# Selecting from crystals of space group P-6m2 that contain nitrogen by density

Among 14 crystals of space group P-6m2 that contain nitrogen, we look for one with a density of 11.24 g/cm³ within 0.30 g/cm³, calculating candidates one at a time with SCAN in VASP 6.6.1.

For all candidates, the mean atomic mass is known beforehand and listed below.

```
candidate  mean atomic mass (u)
Zr2W3N5                      80
InBN2                        38
Ta2CN                        97
ZrHfN2                       74
HfNbN2                       75
ZrTiN2                       42
ScV2BrN2                     42
TaRuN2                       78
TaVN2                        65
HfTiN2                       64
HfMoN2                       76
GaInN2                       53
Ti2W3N5                      72
W3Mo2N5                      81
```

The choice uses the trend found earlier for crystals of space group P-6m2 that contain nitrogen: a higher mean atomic mass mostly comes with a higher density.

The first candidate, HfMoN2, gives 11.81 g/cm³. Since the result is too high, we turn to a lower mean atomic mass and take ZrHfN2 (74 u). It gives 10.57 g/cm³. Being too low, the result calls for a higher mean atomic mass. HfNbN2, with 75 u, gives 11.21 g/cm³. This crystal matches the target of 11.24 g/cm³ within tolerance and is the one sought, found after three runs.